Our task is to find, among 15 crystals that contain indium, a crystal whose longitudinal speed of sound is 4.8 km/s, within 0.2 km/s. We use PET-MAD-S 1.6 in UPET 0.3.1 and calculate one candidate after another. Here is the volume per atom for each candidate, as found in earlier calculations:

| candidate | structure | volume per atom (Å³) |
|---|---|---|
| YSc2InN4 | I4/mmm | 12.58 |
| In3B5As8 | Pm | 19.73 |
| InH2F | P4/mmm | 15.03 |
| GaIn3Sb4 | P-43m | 33.42 |
| AlGaInAs3 | Cm | 24.58 |
| ScInN2 | P4/nmm | 11.94 |
| Al5In3P8 | P3m1 | 22.43 |
| Ga2In2Sb3P | R3m | 29.78 |
| InIrBi | half-Heusler | 23.12 |
| In2TeS | Pmn2_1 | 29.31 |
| Sc2AlIn3N6 | Fmmm | 11.50 |
| Ga3In2P5 | Cm | 22.29 |
| Ga3In2BSb6 | P3m1 | 29.01 |
| InBN2 | P-4m2 | 9.95 |
| Al3In2Sb2As3 | Cm | 27.63 |

For crystals that contain indium, a larger volume per atom mostly goes with a lower longitudinal speed of sound, as earlier results show. That helps us decide which candidate to try.

For InBN2, the first one we try, the longitudinal speed of sound is 7.4 km/s. We are above the target, which points to a larger volume per atom. The next candidate is Ga3In2P5, with a volume per atom of 22.29 Å³, and it gives 5.4 km/s. With a straight line through the last two results, the target should be at a volume per atom of about 25.99 Å³. Nearest to that among the rest is AlGaInAs3, at 24.58 Å³, which gives 4.7 km/s. This crystal matches the target of 4.8 km/s, so we are done after three runs.